**Progress on adjusting strain along [001] under uniaxial stress to bring the volume per atom of Cu2ZnSnSe4 (I-4) to a target value**

The question for Cu2ZnSnSe4 (I-4) is at which strain along [001] under uniaxial stress its volume per atom reaches 23.35 Å³, within 0.01 Å³. We answer it with PBEsol calculations in SIESTA. The setup allows runs at -2.25, -1.5, -0.75 and 0 % only, and nothing in between.

A first run at 0 % yields 23.39 Å³. Our current value was too high. Physics helps here: stretching a crystal usually gives it more volume. That fixes the side of the next setting, -0.75 %, and the run there gave 23.35 Å³. That meets the target of 23.35 Å³ within the tolerance, which ends the search after two runs.